I want to find the strain along [001] under uniaxial stress at which BiSbTeSe2 (C2/m) has a mean nearest-neighbour distance of 2.877 Å, within 0.001 Å. For this I use PBE+D3(BJ) in VASP 6.6.1. Keep in mind that the only settings I am able to compute are -3, -2, -1 and 0 %.

My first calculation is at −1 %. It gives 2.883 Å.

The current result is too high. I use the fact that stretching a crystal usually moves its atoms apart, so −3 % is the natural next step. It gives 2.877 Å.

This is near enough to 2.877 Å, and the search is finished.